The basal-plane Drude plasma energy of Li (hcp) is to be brought to 6.705 eV, within 0.010 eV. The required strain along [0001] under uniaxial stress is found by runs with r2SCAN, done in the unnamed plane-wave code. Calculations can be carried out at -3, -1.5, 0, +1.5 and +3 %, and at no other settings.

The starting point is +1.5 %. There, 6.816 eV is found.

This is too high. From one run, the direction is not known. So a second run is made at −1.5 %. It gives 6.710 eV. The result is close enough to 6.705 eV, and the search is complete.